# Finding the strain along [001] under uniaxial stress that gives Nb2CN (Pmmn) a chosen uniaxial stress

For Nb2CN (Pmmn), the question is which strain along [001] under uniaxial stress gives a uniaxial stress of 5.9 GPa within 0.9 GPa. It is answered with PET-OMat-S calculations, run in UPET 0.3.1. Runs are possible at -2, -1, +1 and +2 %, and not at any setting in between.

A first run is made at +1 %. It gives 3.4 GPa. Here the value is too low, and more stretching needs more tensile stress. This points to +2 % as the next setting, which yields 8.0 GPa. Since the results for +1 % and +2 % bracket 5.9 GPa but neither is within the tolerance, no available setting meets the target. The closest result, 8.0 GPa, comes from +2 %. A linear estimate between the two puts the target at approximately +1.5 %.